Using PBEsol as run in GPAW 26.7.0, calculations are performed for CdHgS2 (P-4m2) at several values of the biaxial strain in the (001) plane until its volume per atom lies within 0.02 Å³ of 24.94 Å³. Only the settings -2.25, -1.5, -0.75 and 0 % are available for the runs.

The first calculation, at 0 %, gives 25.10 Å³.

So far the value is too high. Since stretching a crystal usually gives it more volume, the next setting should lie on the side that corrects this, and -1.5 % was chosen. It gave 24.90 Å³.

The target is enclosed by the runs at -1.5 % and 0 %. A calculation at -0.75 %, which lies between them, gives 25.00 Å³.

The target of 24.94 Å³ lies between the results for -1.5 % and -0.75 %, which are neighbouring settings, yet neither result falls within the tolerance. The closest is -1.5 %, with 24.90 Å³. A straight line between the two results reaches the target at about -1.20 %.